The search looked for a surface energy of 1.108 J/m², within 0.040 J/m², among 15 films that contain zinc. Each candidate was calculated in turn in MACE at the MACE-MPA-0+D3(BJ) level.

The following table lists the mean nearest-neighbour distance of every candidate, as obtained in earlier calculations.

| candidate | crystal structure | film | mean nearest-neighbour distance (Å) |
|---|---|---|---|
| ZnO(10-10) | wurtzite | 5.6 Å | 1.904 |
| MgZnTe2(11-20) | R3m | 6.6 Å | 2.657 |
| ZnHgSeS(11-20) | P3m1 | 8.3 Å | 2.396 |
| Zn3Cd2Se2S3(11-20) | R3m | 8.0 Å | 2.371 |
| ZnTe(110) | zinc blende | 13.1 Å | 2.620 |
| ZnSe(11-20) | R3m | 4.0 Å | 2.394 |
| Zn2CdSe3(10-10) | P6_3mc | 10.6 Å | 2.469 |
| ZnPbO2(010) | P2_1/m | 5.5 Å | 1.952 |
| ZrZnO3(11-20) | R3c | 5.3 Å | 1.972 |
| MgZnO2(110) | P4/mmm | 8.5 Å | 2.123 |
| ZnSiN2(11-20) | P3m1 | 7.7 Å | 1.769 |
| ZnHg2SeS2(11-20) | P3m1 | 8.3 Å | 2.448 |
| InGaZnO4(11-20) | R3m | 6.7 Å | 1.961 |
| MgZn2O3(010) | Imm2 | 19.4 Å | 1.959 |
| ZnCd3O4(010) | C2/m | 4.9 Å | 2.061 |

Earlier results for films that contain zinc showed that those with a larger mean nearest-neighbour distance mostly had a lower surface energy, and this guided the choice of candidates.

First, MgZnTe2(11-20) was taken, giving a surface energy of 0.439 J/m².

The value lay below the target, so MgZnO2(110), with a smaller mean nearest-neighbour distance (2.123 Å), followed. It gave 1.100 J/m².

As this crystal met the target of 1.108 J/m², it was taken as the result of the search.